We have 11 crystals that contain oxygen. We want one with a band gap of 4.585 eV, give or take 0.100 eV. Each candidate is calculated in turn, using HSE06 in VASP 6.6.1. The mean atomic mass needs no new calculation. Here are the known values for all candidates.

| candidate | structure | mean atomic mass (u) |
|---|---|---|
| GeO2 | P1 | 34.88 |
| LaYSi2O7 | C2/c | 36.00 |
| BaZrAl2O6 | R32 | 37.85 |
| Li3NbO4 | I-43m | 22.22 |
| Ta3NbO10 | Cm | 56.84 |
| YVO4 | I4_1/a | 33.97 |
| CuWO4 | P2/c | 51.90 |
| ZnAgAsO4 | I-4 | 44.60 |
| CuAgBi2O4 | P-6m2 | 81.67 |
| KGaO2 | R-3m | 35.20 |
| SiSn3O8 | P3 | 42.68 |

Among crystals that contain oxygen, a higher mean atomic mass mostly goes with a smaller band gap. This guides our choice.

We start with CuWO4. The result is 3.091 eV.

With the result below the target, the search moved to KGaO2, whose mean atomic mass is lower at 35.20 u, and obtained 4.926 eV.

From a straight line through the last two results, we expect the target near a mean atomic mass of 38.30 u. Among those left, BaZrAl2O6 is nearest, with 37.85 u. There we get 4.621 eV.

That is our crystal. In total we made three runs.